### The width of the top valence band of BaS (zinc blende) as a function of pressure

We ask at which pressure the width of the top valence band of BaS (zinc blende) reaches 0.55 eV, within 0.03 eV, and answer with r2SCAN calculations in the unnamed code. Runs are available at -2, -1, 0, 0.3, 1.5, 3, 5 and 7.5 GPa and at no other setting.

We start at 0 GPa and obtain 0.68 eV. This is too high, and one run does not show which way to go, so we try −2 GPa next. It gives 0.54 eV. With this the search reaches 0.55 eV within the tolerance and stops.